Search among films with (010) faces by density of states near the Fermi level

This section searches 11 films with (010) faces for one with a density of states near the Fermi level of 0.295 states/eV per atom, within 0.030 states/eV per atom, calculating one candidate at a time with PBE in VASP. From earlier calculations, the mean nearest-neighbour distance of every candidate is already known, as listed below.

| candidate | crystal structure | film | mean nearest-neighbour distance (Å) |
|---|---|---|---|
| ZrSi(010) | Pnma | 3.8 Å | 2.568 |
| Nb2AsP(010) | Imm2 | 8.6 Å | 2.527 |
| BaSrMg2(010) | – | 8 Å, Ba at the surface | 3.290 |
| Ni2SiGe(010) | Pmn2_1 | 10.8 Å | 2.331 |
| PdTeSe(010) | P2_1/c | 6.4 Å | 2.604 |
| HfNbC2(010) | Pmmn | 6.9 Å | 2.210 |
| TaPO(010) | P2_1/c | 11.4 Å | 2.076 |
| Ga3Sn(010) | Cm | 5.2 Å | 2.607 |
| TiMo(010) | Cmmm | 11.7 Å | 2.678 |
| Hf2TiN3(010) | Immm | 8.9 Å | 2.144 |
| Nb2WMo2(010) | Fmm2 | 6.8 Å | 2.730 |

Guiding the choice is a trend seen in earlier results for films with (010) faces: a larger mean nearest-neighbour distance mostly goes with a higher density of states near the Fermi level.

1. The search begins with Nb2WMo2(010), which gives 1.012 states/eV per atom.
2. The next candidate, TaPO(010), has a smaller mean nearest-neighbour distance (2.076 Å), as the last result was too high. It gives 0.301 states/eV per atom.

This is the crystal that was looked for, and the search ends here.